Among 8 films that contain tin, which reaches an electron affinity of 4.442 eV to within 0.100 eV? Calculations with GPAW at the PBEsol level, one crystal at a time, decide it.

Below are the mean nearest-neighbour distances of the candidates, as found in earlier calculations.

\begin{tabular}{lrrr}
\hline
candidate & crystal structure & film & mean nearest-neighbour distance (Å) \\
\hline
GeSnO4(001) & P2\_1/c & 10.2 Å & 1.8895 \\
Sn3N4(0001) & P6\_3/m & 8.6 Å & 2.0073 \\
ZnSnSb2(110) & I-42d & 8.9 Å & 2.6629 \\
BaSnS2(010) & P2\_1/c & 12.1 Å & 2.6834 \\
SnGeSiC(11-20) & R3m & 7.4 Å & 2.0519 \\
BaSrSn2S4(010) & – & 12 Å, Sr at the surface & 2.6676 \\
CdSnO3(0001) & R-3 & 5.0 Å & 2.0762 \\
Mg2ZnSnO4(110) & – & 8 Å, Sn at the surface & 2.1043 \\
\hline
\end{tabular}

Earlier results for films that contain tin show that those with a larger mean nearest-neighbour distance mostly have a smaller electron affinity, which guides the choice.

1. The search begins with GeSnO4(001), at 6.359 eV.
2. Since the value is too high, we pick Mg2ZnSnO4(110) with its larger mean nearest-neighbour distance (2.1043 Å) and obtain 2.814 eV.
3. From a straight line through the last two points, the mean nearest-neighbour distance should be near 2.0057 Å. We choose Sn3N4(0001), with 2.0073 Å, and obtain 5.748 eV.
4. The last two results, joined by a straight line, suggest a mean nearest-neighbour distance of roughly 2.0505 Å. The remaining candidate nearest to it, SnGeSiC(11-20) at 2.0519 Å, yields 4.425 eV.

This lies close enough to the target of 4.442 eV, which makes this crystal the answer.